Screening crystals of four elements for a target longitudinal speed of sound

We search 12 crystals of four elements for a longitudinal speed of sound of 5.0 km/s, allowing 0.1 km/s. The candidates are calculated one after another with PET-OMAD-S, using UPET. The following table gives the known mean atomic mass for each candidate.

| candidate | structure | mean atomic mass (u) |
|---|---|---|
| HfTaVC3 | Imm2 | 74.4 |
| AlGaIn2Sb4 | I-4 | 101.7 |
| ZnPbAsP | I2_12_12_1 | 94.6 |
| Mg2AlGaAu4 | P-3m1 | 116.6 |
| Hf2Ni2GeSn | P-4m2 | 111.0 |
| AlIn4As3P2 | Cm | 77.3 |
| Al3In3AsP5 | Cm | 54.6 |
| YSc2In3N6 | Imm2 | 50.6 |
| Cs2TeBr3Cl3 | Fmm2 | 82.2 |
| Mg2Zn2Te3Se | R3m | 80.1 |
| AlGa2InP4 | P-4m2 | 50.6 |
| Be3Cd3Se5S | P3m1 | 65.9 |

In crystals of four elements, as earlier results show, the longitudinal speed of sound is mostly lower where the mean atomic mass is higher. This points to which candidate to take. The search starts with YSc2In3N6, which gives 6.9 km/s. The value exceeds the target, which points to a crystal with a higher mean atomic mass. Cs2TeBr3Cl3 has 82.2 u, and its calculation gives 2.1 km/s. A straight line through the last two results puts the target at a mean atomic mass of about 63.1 u. Among the remaining candidates, Be3Cd3Se5S comes nearest, with 65.9 u, and gives 4.3 km/s. A linear estimate based on the last two results points to a mean atomic mass of about 60.7 u. We take Al3In3AsP5, whose mean atomic mass of 54.6 u is closest among those left, and get 5.4 km/s. To summarize the outcome: the wanted crystal should have a mean atomic mass between 54.6 u and 65.9 u, judging by the results and by the rule used throughout. None of the untried candidates lies there, so the search stops without a match. For reference, the closest value is 5.4 km/s, found for Al3In3AsP5.